## Exercise: choosing among crystals that contain titanium by formation energy

Which of these 15 crystals that contain titanium reaches a formation energy of -1.1283 eV/atom, within 0.0800 eV/atom? Candidates are calculated singly with r2SCAN in the unnamed plane-wave code.

Below, mean nearest-neighbour distance for each candidate, taken from earlier calculations.

| candidate | structure | mean nearest-neighbour distance (Å) |
|---|---|---|
| HfTiW2Si4 | Pm | 2.51 |
| ZrTi2Mo2N5 | C2/m | 2.07 |
| YTiGa | P4/nmm | 2.84 |
| TiB | Pnma | 2.08 |
| Ti2SiPbO6 | P4/mmm | 2.09 |
| Ti3Mo3Si4 | Amm2 | 2.47 |
| MgTi2PbO6 | Pmm2 | 1.93 |
| HfTiC | R3m | 2.17 |
| TiTa2CN2 | P-6m2 | 2.20 |
| TiTaSi4 | Amm2 | 2.50 |
| TiW2 | I4/mmm | 2.71 |
| HfTi2TaSi4 | Pmmm | 2.62 |
| Ti2AlRu | P3m1 | 2.63 |
| Ti6NO | P-31c | 2.09 |
| ZrTiW2N2 | Amm2 | 2.05 |

Guide: in earlier results for crystals that contain titanium, the formation energy is mostly higher where the mean nearest-neighbour distance is larger.

1. Calculating Ti3Mo3Si4 first yields a formation energy of -0.6304 eV/atom.
2. Since the value is too high, TiTa2CN2 follows, its mean nearest-neighbour distance being smaller at 2.20 Å. It yields -1.0777 eV/atom.

The search ends here: this crystal is the one sought, after two runs.